Selecting a crystal by minimum optical phonon frequency from a set of crystals that contain arsenic

We want to find, among 12 crystals that contain arsenic, a crystal with a minimum optical phonon frequency of 97.29 cm⁻¹, allowing 2.00 cm⁻¹ either way. The minimum optical phonon frequency is calculated one candidate after another with r2SCAN in VASP 6.6.1. Earlier calculations give the volume per atom of each candidate, as listed in the table below.

```
candidate            volume per atom (Å³)
SrAl2As2 (P6_3/mmc)                  24.8
TaAs (I4_1md)                        17.4
Mg3BiAs2P (P-6m2)                    29.5
GaIn4AsP4 (R3m)                      25.2
AlBAs2 (R3m)                         18.3
VCd2SbAs4 (Pmm2)                     27.0
Sr3As2 (R-3c)                        37.3
Sr3As2 (Fdd2)                        36.9
AlBSbAs (R3m)                        21.3
Al2Ga2Sb3As (R3m)                    27.5
BaCdAsF (P4/nmm)                     23.5
BeSnAs2 (I-42d)                      22.3
```

Earlier results for crystals that contain arsenic show that volume per atom and minimum optical phonon frequency mostly move in opposite directions, so that a larger volume per atom tends to go with a smaller value of minimum optical phonon frequency. We use this to guide the choice among the candidates.

The first candidate is Sr3As2 (R-3c), and its minimum optical phonon frequency comes out as 72.08 cm⁻¹. That falls short, so we pick a candidate with a smaller volume per atom, namely Mg3BiAs2P (29.5 Å³), which yields 26.20 cm⁻¹. With Mg3BiAs2P the value moved the wrong way, which shows that the volume per atom is not the only thing that matters. We carry on. We are below the target and therefore move to a smaller volume per atom. For TaAs, at 17.4 Å³, we find 123.65 cm⁻¹. The straight line through the two latest results meets the target at a volume per atom of about 20.7 Å³. Among the remaining crystals AlBSbAs, with 21.3 Å³, is closest, and its result is 67.92 cm⁻¹. A linear estimate from the last two points places the target at a volume per atom of roughly 19.2 Å³. We therefore take AlBAs2 (18.3 Å³), the nearest of those left, and obtain 95.92 cm⁻¹. This crystal is therefore the one we were looking for.